For Zn2TeS (P-4m2), the task is to tune the biaxial strain in the (110) plane until the density is 5.190 g/cm³ to within 0.005 g/cm³. The calculations were done with PET-OMAD-S in UPET 0.3.1. Runs are limited to -2.25, -1.5, -0.75 and 0 %, and no other settings are available.

I started at 0 % and got 5.159 g/cm³. The current value is too low, and stretching a crystal usually lowers its density. That makes −1.5 % the sensible next step. It gave 5.228 g/cm³. A straight line through the last two runs hits the target at about −0.67 %. The nearest setting available is −0.75 %, which gives 5.193 g/cm³. That's within the tolerance, so the search is done.